Here is how I searched 9 crystals that contain titanium for a minimum direct gap of 2.01 eV, to within 0.03 eV. Each candidate was calculated separately with TPSS in VASP 6.6.1. The crystal structures I started from were relaxed with LDA.

For guidance I used the known mean atomic mass of each candidate, given in this table.

| candidate | mean atomic mass (u) |
|---|---|
| ZrTi3O8 (P2/m) | 30 |
| BaSrTi2O6 (Fm-3m) | 42 |
| Sr2TiSnO6 (P4mm) | 44 |
| Zr2TiO6 (Immm) | 36 |
| ZrTiPb2O6 (Pmm2) | 65 |
| Sr2ZrTiO6 (P4/mmm) | 41 |
| HfTiPb2O6 (Pmm2) | 74 |
| Li2TiMoO6 (R-3) | 25 |
| TiSnPb2O6 (Pmm2) | 68 |

I chose with one rule in mind: for crystals that contain titanium, earlier results show the mean atomic mass and the minimum direct gap mostly rise together, so a higher mean atomic mass points to a larger minimum direct gap.

I started with Sr2TiSnO6, whose minimum direct gap came out at 3.45 eV.

That was too high. I tried Li2TiMoO6 next, with a mean atomic mass of 25 u, which is lower, and found 2.00 eV.

That makes this the crystal I was after, matching 2.01 eV closely enough.